Search over 14 crystals of two elements for a mean nearest-neighbour distance of 2.741 Å within 0.020 Å. Method: PBE in Quantum ESPRESSO, one candidate per run.

The table gives the known mean atomic mass for every candidate.

| candidate | mean atomic mass (u) |
|---|---|
| Mo2N (I4_1/amd) | 68.64 |
| FeCo (Imma) | 57.39 |
| Nb3Mo4 (C2/m) | 94.65 |
| Ni3Pd2 (Immm) | 77.78 |
| MnIn4 (Im-3m) | 102.84 |
| NiS (NiAs type) | 45.38 |
| ZrCo (CsCl type) | 75.08 |
| HfPd2 (I4/mmm) | 130.44 |
| CoPd (P4/mmm) | 82.68 |
| BiTe (rock salt) | 168.29 |
| BeNi (CsCl type) | 33.85 |
| CaSi2 (P4_132) | 32.08 |
| ZnNi (R-3m) | 62.04 |
| CaGe2 (CdI2 type) | 61.78 |

The choice is guided by earlier results for crystals of two elements: a higher mean atomic mass mostly means a larger mean nearest-neighbour distance.

For BeNi, tried first, the mean nearest-neighbour distance comes out at 2.262 Å. Too low. Next is Nb3Mo4, whose mean atomic mass is higher (94.65 u). Result: 2.756 Å. The result meets 2.741 Å within the tolerance, and this crystal is the one looked for.